Search among crystals that contain hafnium for a given formation energy

Which of 13 crystals that contain hafnium has a formation energy of -0.8411 eV/atom, within 0.1000 eV/atom? The formation energy is calculated for one candidate at a time with PBEsol in VASP 6.6.1. For all candidates the mean atomic mass is available in advance:

<table>
<tr><th>candidate</th><th>structure</th><th>mean atomic mass (u)</th></tr>
<tr><td>HfPt2</td><td>I4/mmm</td><td>190</td></tr>
<tr><td>HfTi2IrSi4</td><td>Pm</td><td>72</td></tr>
<tr><td>HfPdPb</td><td>half-Heusler</td><td>164</td></tr>
<tr><td>HfMoO5</td><td>Pm</td><td>51</td></tr>
<tr><td>Hf3Ti3Cr2N8</td><td>Immm</td><td>56</td></tr>
<tr><td>HfTi2CN2</td><td>I4mm</td><td>52</td></tr>
<tr><td>Hf4Nb3C7</td><td>C2/m</td><td>77</td></tr>
<tr><td>BaSrZrHfO6</td><td>P4/nmm</td><td>59</td></tr>
<tr><td>YHf2InO7</td><td>C2</td><td>61</td></tr>
<tr><td>HfFe2PbO6</td><td>R3</td><td>59</td></tr>
<tr><td>HfTiO4</td><td>P2_12_12</td><td>48</td></tr>
<tr><td>Zr2HfSnO8</td><td>Amm2</td><td>51</td></tr>
<tr><td>Hf3Pt4</td><td>I4/mmm</td><td>188</td></tr>
</table>

Earlier results for crystals that contain hafnium show that those with a higher mean atomic mass mostly have a higher formation energy. This guides the choice of candidate.

The first candidate is HfMoO5, with a formation energy of -2.5919 eV/atom. The value lies below the target, so HfPdPb, whose mean atomic mass of 164 u is higher, is calculated next, giving -0.4754 eV/atom. The value lies above the target, so Hf4Nb3C7, whose mean atomic mass of 77 u is lower, is calculated next, giving -0.8869 eV/atom. That result is within the tolerance, and this crystal is therefore the one sought.